Finding the strain along [0001] under uniaxial stress that gives VGaC2 (P3m1) a target mean nearest-neighbour distance

At which strain along [0001] under uniaxial stress does the mean nearest-neighbour distance of VGaC2 (P3m1) come to 1.927 Å, within 0.001 Å? To answer this, PBEsol calculations are run in the unnamed plane-wave code at several settings. No run can be made at settings other than 0, +1.5, +3 and +4.5 %.

The search starts at 0 %, where the result is 1.941 Å.

The first run used the setting at one end of the available range, and its result was too high. Only settings on one side of it remain, so the next run uses +3 %, which gives 1.932 Å.

A linear estimate from the last two results places the target near +4.7 %. The next run is therefore at +4.5 %, the closest setting available, and it gives 1.926 Å.

The search is complete after three runs, because this value is within the tolerance.